The question was at which biaxial strain in the (100) plane the density of ZrHf3O8 (Pmm2) reaches 9.11 g/cm³, within 0.03 g/cm³. We answered it with PBE calculations in VASP 6.6.1. The possible settings were -2.4, -1.2, 0, +1.2 and +2.4 %, and runs were restricted to these.

The first run, at 0 %, gave 9.24 g/cm³. Because stretching a crystal usually lowers its density and the last result was too high, the next setting followed directly: +1.2 %. Its run gave 9.11 g/cm³. That result met the target of 9.11 g/cm³, and no further runs were made.